Here the search runs over 12 crystals of space group P6_3mc. The aim is a maximum zone-centre phonon frequency without LO shift of 305.26 cm⁻¹, within 20.00 cm⁻¹, and each candidate is calculated separately with PET-MAD-S 1.6 in UPET. Earlier calculations give the mean nearest-neighbour distance of every candidate. These values are collected in the following table.

<table>
<tr><th>candidate</th><th>mean nearest-neighbour distance (Å)</th></tr>
<tr><td>NbTlSn2</td><td>3.0490</td></tr>
<tr><td>NaZnP</td><td>2.4995</td></tr>
<tr><td>ScVSbP</td><td>2.5234</td></tr>
<tr><td>TaGeC2</td><td>2.0312</td></tr>
<tr><td>SiGe3</td><td>2.4150</td></tr>
<tr><td>ZnHgS2</td><td>2.3924</td></tr>
<tr><td>HgS</td><td>2.5695</td></tr>
<tr><td>TaSiC2</td><td>1.9518</td></tr>
<tr><td>LiAlPI</td><td>2.4045</td></tr>
<tr><td>CdTe</td><td>2.8381</td></tr>
<tr><td>RbSnAs</td><td>2.9656</td></tr>
<tr><td>MgHgSe2</td><td>2.6128</td></tr>
</table>

In earlier results for crystals of space group P6_3mc, the crystals whose mean nearest-neighbour distance is larger mostly have a maximum zone-centre phonon frequency without LO shift that is lower. This trend guides the choice.

1. First we calculate CdTe, which gives 156.84 cm⁻¹.
2. This is too low, so the next candidate should have a smaller mean nearest-neighbour distance: MgHgSe2, with a mean nearest-neighbour distance of 2.6128 Å. It gives 311.00 cm⁻¹.

The result meets the target of 305.26 cm⁻¹ within the tolerance, and this crystal is the one sought.